The goal is to find, among 12 films with (100) faces, a crystal with an ionisation energy of 8.01 eV. A deviation of 0.20 eV is accepted. The ionisation energy of each candidate is computed separately with r2SCAN in the unnamed code. Earlier calculations provide one mean nearest-neighbour distance per candidate. The table lists these values.

```
candidate       crystal structure                     film  mean nearest-neighbour distance (Å)
BaAgSeF(100)               P4/nmm                    6.5 Å                               2.5852
ZrHfO4(100)                  P2_1                   15.3 Å                               2.0520
HfGeO4(100)                  Cmmm                    9.9 Å                               1.8977
Al2In2S5O(100)                 C2                    4.5 Å                               2.2558
Ba2Cu2O3(100)                C2/m                   12.9 Å                               1.9805
Ga2In3As5(100)               Imm2                    8.4 Å                               2.5137
SrCaTi2O6(100)              I-42m                    8.2 Å                               1.9841
NbGaO4(100)                 I-4m2                    5.7 Å                               1.8831
In5Sb2P3(100)                Imm2                    4.3 Å                               2.5576
Sc3Al2N5(100)                C2/m                    3.5 Å                               1.9824
TiO2(100)                    C2/m                   11.5 Å                               1.8369
Ba2SrS3(100)                    –  11 Å, Ba at the surface                               3.0085
```

For films with (100) faces, earlier results link the mean nearest-neighbour distance and the ionisation energy. Where the mean nearest-neighbour distance is larger, the ionisation energy is mostly lower. This guides the selection.

First, NbGaO4(100) is calculated. The result is 6.74 eV.

This is too low. A crystal with a smaller mean nearest-neighbour distance is next: TiO2(100), with 1.8369 Å. It gives 7.82 eV.

This matches the target of 8.01 eV within the tolerance. It is the crystal that was sought.